We search 9 crystals that contain hafnium for a formation energy of -0.5113 eV/atom, within 0.0800 eV/atom, calculating one candidate at a time with PBE in VASP.

Here is the mean atomic mass for all the candidates, known before we begin:

```
candidate   structure  mean atomic mass (u)
HfMnSi2          Immm                 72.40
Zr2HfTaSi4       Pmmm                 81.78
HfTi2PbO6      P4/mmm                 57.74
HfCo6Ge6       P6/mmm                 74.45
HfTa         I4_1/amd                179.72
HfSnPb2O6        I4/m                 80.76
HfTaWC3          Imm2                 96.55
HfW3Si3Ge          Pm                110.86
HfVSi2           Cmmm                 71.40
```

Earlier results for crystals that contain hafnium show that those with a higher mean atomic mass mostly have a higher formation energy. We use that to pick which candidate to try.

The first candidate is HfTi2PbO6, which gives -2.3553 eV/atom.

The result is below the target, so we go for a higher mean atomic mass. With HfW3Si3Ge, at 110.86 u, we get -0.1003 eV/atom.

If we draw a straight line through the last two points, the target sits near a mean atomic mass of 101.18 u. The closest remaining candidate is HfTaWC3, at 96.55 u, and it gives -0.5169 eV/atom.

We hit the target with HfTaWC3, at -0.5169 eV/atom, after three runs.